At what strain along [0001] under uniaxial stress is the volume per atom of Al4NiRhRu2 (R-3m) equal to 12.996 Å³, within 0.010 Å³? We answer with PBE runs in VASP 6.6.1. Only the settings -3, -2, -1 and 0 % can be used for runs.

A first run at 0 % yields 13.137 Å³.

Because stretching a crystal usually gives it more volume, a result that is too high calls for -1 % next. It gives 13.069 Å³.

A straight line through the last two runs reaches the target at about -2.1 %. The nearest available setting is -2 %, which gives 13.000 Å³.

This is within the tolerance, and the search stops here, after three runs.

The following table summarizes every run described above, in order.

| strain (%) | volume per atom (Å³) |
|---|---|
| 0 | 13.137 |
| -1 | 13.069 |
| -2 | 13.000 |